### Search for a target band gap among crystals that contain barium

Which of 12 crystals that contain barium comes to a band gap of 1.3 eV, within 0.2 eV, was determined through successive TPSS calculations in VASP, one candidate per run. The atomic positions and cell shapes had been optimized beforehand with r2SCAN. For all candidates, the mean atomic mass is known beforehand, as shown below.

```
candidate            mean atomic mass (u)
Ba4Bi3 (I-43d)                     168.04
BaCd2P2 (P-3m1)                     84.82
K2BaMgP2O8 (P-3m1)                  30.70
BaCaZr2O6 (Amm2)                    45.59
Ba2ZrSnO6 (P4/mmm)                  58.06
BaNaTiBiO6 (F-43m)                  51.32
BaSr2Zr2SnO9 (Cmmm)                 50.51
BaNaZrBiO6 (F-43m)                  55.65
BaPbNCl (Pmm2)                      98.50
BaPd2As2 (P4/mmm)                  100.00
BaBiO3 (C2/m)                       78.86
BaCu2O2 (I4_1/amd)                  59.28
```

Earlier results for crystals that contain barium show that those with a higher mean atomic mass mostly have a smaller band gap, and this trend guided the choice. The initial candidate, BaSr2Zr2SnO9, has a calculated band gap of 3.9 eV. The value being too high, the search turns to BaPbNCl, which has a higher mean atomic mass (98.50 u). Its calculated value is 0.0 eV. Drawing a straight line through the last two points suggests a mean atomic mass of roughly 82.50 u, and BaCd2P2, at 84.82 u, is the closest candidate left. Its value is 0.8 eV. A linear estimate from the two latest results places the target near a mean atomic mass of 76.27 u. The nearest remaining crystal is BaBiO3 (78.86 u), which yields 0.1 eV. For BaBiO3, the value went in the opposite direction to that expected, so the mean atomic mass alone does not determine the outcome. As the value is below the target, BaNaZrBiO6 is chosen next for its lower mean atomic mass of 55.65 u, and it gives 1.7 eV. A straight line through the last two results puts the target at a mean atomic mass of about 61.45 u. Of the remaining candidates, BaCu2O2 comes closest with 59.28 u, and it gives 1.4 eV. Its result meets the target of 1.3 eV within the tolerance, which identifies it as the crystal sought.